## How to pick, from crystals that contain tellurium, a crystal with a given Fermi velocity

In this example we have 10 crystals that contain tellurium and want to find one whose Fermi velocity is 3.5 ×10⁵ m/s, within 0.1 ×10⁵ m/s. The Fermi velocity is calculated for one candidate at a time, using PBEsol in Quantum ESPRESSO. The geometry of each crystal was taken from a previous relaxation, which used PBE as its method. For each candidate the mean atomic mass is known in advance, as the following table shows.

<table>
<tr><th>candidate</th><th>mean atomic mass (u)</th></tr>
<tr><td>MnTe (NiAs type)</td><td>91.3</td></tr>
<tr><td>ZrTe (WC type)</td><td>109.4</td></tr>
<tr><td>Hg2TeSe (R-3m)</td><td>151.9</td></tr>
<tr><td>CdTe (rock salt)</td><td>120.0</td></tr>
<tr><td>TiTe (NiAs type)</td><td>87.7</td></tr>
<tr><td>CrCdTe2 (R3m)</td><td>104.9</td></tr>
<tr><td>Hg2TeS (P4/mmm)</td><td>140.2</td></tr>
<tr><td>HgPbTeSe (R3m)</td><td>153.6</td></tr>
<tr><td>MnCrTe2 (R3m)</td><td>90.5</td></tr>
<tr><td>CrNiTe2 (R3m)</td><td>91.5</td></tr>
</table>

Earlier results for crystals that contain tellurium show that those with a higher mean atomic mass mostly have a higher Fermi velocity as well, and we can use this to guide our choice.

We begin with Hg2TeS, whose Fermi velocity comes out as 6.5 ×10⁵ m/s.

This is too high, so we next try a crystal with a lower mean atomic mass: MnCrTe2, whose mean atomic mass is 90.5 u. It gives 3.5 ×10⁵ m/s.

This crystal therefore meets the target of 3.5 ×10⁵ m/s within the tolerance, and the search stops after two runs.